Among 14 crystals of three elements, the search looks for a band gap of 3.5 eV, within 0.1 eV. Each candidate receives its own calculation with r2SCAN+D3(BJ) in VASP. The calculations use crystal structures relaxed beforehand with another method, PBE.

Below, the table shows the mean atomic mass of each candidate, available beforehand.

```
candidate  structure  mean atomic mass (u)
AlGa2Sb3        Imm2                    89
GaAlSb2        P-4m2                    85
Al3InN4        Pm-3m                    31
MgSnO3          C2/m                    38
InBSb2           R3m                    92
Al4SbAs3          Cm                    57
InAlN2        P4/mmm                    42
CaBe2Ge2      P4/nmm                    41
Si2GeC            Cm                    35
LaInO3          Pnma                    60
AlInSe3          R3c                    76
NaHO            Cmcm                    13
Li4BrCl3        R-3m                    27
MgGeO3          C2/m                    29
```

Earlier results for crystals of three elements show that those with a higher mean atomic mass mostly have a smaller band gap. This guides the choice of candidates. The first candidate is AlInSe3. Its band gap is 0.6 eV. Since the value lies below the target, the search picks Si2GeC, whose mean atomic mass of 35 u is lower. It gives 0.0 eV. With Si2GeC, the result drifts away from the target, so the rule based on the mean atomic mass does not hold here. Since the value lies below the target, the search picks NaHO, whose mean atomic mass of 13 u is lower. It gives 3.4 eV. This crystal is the one the search looks for, so the search stops here.